Biaxial strain in the (110) plane that gives Ba2ZrTiO6 (P4/mmm) the wanted in-plane stress

At which biaxial strain in the (110) plane does the in-plane stress of Ba2ZrTiO6 (P4/mmm) come to -11.9 GPa? The answer is found by calculations with PBE in GPAW 26.7.0. A deviation of up to 1.0 GPa is accepted. Only the settings -3, -1.5, +1.5 and +3 % are available for runs.

A first calculation is made at +1.5 %. It returns 4.4 GPa.

The current value is too high. It is known that more stretching needs more tensile stress. The search therefore moves to -3 %, which gives -11.3 GPa.

This meets the tolerance. The workflow ends the search.